**The biaxial strain in the (001) plane that gives Nb2AsP (Imm2) a chosen mean nearest-neighbour distance**

At which biaxial strain in the (001) plane does the mean nearest-neighbour distance of Nb2AsP (Imm2) reach 2.5316 Å? A deviation of 0.0010 Å is allowed. The runs use PET-OMAD-S in UPET. The settings at which a calculation may be performed are restricted to -1, 0, +1 and +2 %.

The first result is 2.5403 Å. It comes from the run at 0 %. So far the result was too high. It is known that stretching a crystal usually moves its atoms apart. That pointed to -1 % as the next setting. The run gave 2.5314 Å.

The value is close enough to the target. No further runs are needed. Between the runs, the value 2.5316 Å is reached at roughly -0.98 %. This comes from interpolation.